Among 11 crystals that contain carbon, the target is a Fermi velocity of 2.6 ×10⁵ m/s to within 0.2 ×10⁵ m/s. Calculations use WC in GPAW 26.7.0 and treat one candidate at a time. The structures had been relaxed with PBEsol before these calculations. The mean atomic mass of each candidate is already known and listed below.

| candidate | structure | mean atomic mass (u) |
|---|---|---|
| TaVC2 | P4/mmm | 64.0 |
| TaWC2 | R-3m | 97.2 |
| TiTaC2 | R-3m | 63.2 |
| ZrTaC2 | R-3m | 74.0 |
| TaNbC2 | P-6m2 | 74.5 |
| TaNbC2 | P4/mmm | 74.5 |
| TiMoC | R3m | 51.9 |
| VMoC | R3m | 53.0 |
| WMoC | R3m | 97.3 |
| HfTaC2 | R-3m | 95.9 |
| ZrWC2 | P-6m2 | 74.8 |

Within crystals that contain carbon, earlier results link a higher mean atomic mass to a higher Fermi velocity in most cases. Candidates are chosen with this in mind.

For TaWC2, the first candidate, the Fermi velocity comes out at 7.5 ×10⁵ m/s. The result exceeds the target. Moving to a lower mean atomic mass, we take VMoC (53.0 u), which gives 3.5 ×10⁵ m/s. Since the value is above the target, the next candidate has a lower mean atomic mass: TiMoC at 51.9 u, giving 2.6 ×10⁵ m/s. This crystal fits the requirement within the tolerance, which completes the search after three runs.